### Searching crystals with the rock-salt structure for a target lattice parameter a

Goal: among 10 crystals with the rock-salt structure, one with a lattice parameter a of 4.60 Å, within 0.05 Å. The lattice parameter a is calculated per candidate with PBEsol in GPAW 26.7.0. The mean atomic mass needs no new calculation. Its values for all candidates are:

```
candidate  mean atomic mass (u)
CeO                        78.1
CuBr                       71.7
GeS                        52.3
FeTe                       91.7
PbS                       119.6
BaO                        76.7
NaF                        21.0
MgS                        28.2
CuO                        39.8
InTe                      121.2
```

Among crystals with the rock-salt structure, a higher mean atomic mass has mostly gone with a larger lattice parameter a in earlier results. The search uses this to choose candidates.

We start with GeS and obtain a lattice parameter a of 5.33 Å. The result exceeds the target. We pick a crystal with a lower mean atomic mass, NaF at 21.0 u, and obtain 4.63 Å. The search ends with this crystal, which meets the target after two runs.